We searched for the strain along [0001] under uniaxial stress at which Al2O3 (R3m) had a volume per atom of 9.516 Å³, allowing a deviation of 0.008 Å³. All runs used PBE in Quantum ESPRESSO. We could only run calculations at 0, +0.8, +1.6 and +2.4 %, so we limited the search to these settings.

The first run, at 0 %, gave 9.354 Å³.
At this point the value was too low. We knew that stretching a crystal usually gives it more volume, so we chose +0.8 % as the next setting, on the side that this pointed to. It gave 9.405 Å³.
The last two runs defined a straight line, which met the target at about +2.54 %. We chose +2.4 % as the nearest setting, and it gave 9.512 Å³.
This was within the tolerance, so the search stopped here.